Runs with LDA in CP2K 2026.2 are used to find the share of N replaced by As at which BN (zinc blende) has a lattice parameter a of 3.5950 Å, to within 0.0600 Å. Calculations are available only at the following settings: 0, 25, 50, 75 and 100 %.

A first calculation at 50 % gives 4.1893 Å. That exceeds the target, but one point alone does not indicate which way to go. A second run at 100 % gives 4.7304 Å.

This is further from the target than before, so 0 %, in the opposite direction, is tried next. It gives 3.5832 Å. That is close enough to 3.5950 Å, and no further runs are made. In total three runs were needed. Interpolated between the runs, the setting for exactly 3.5950 Å is about 1.0 %.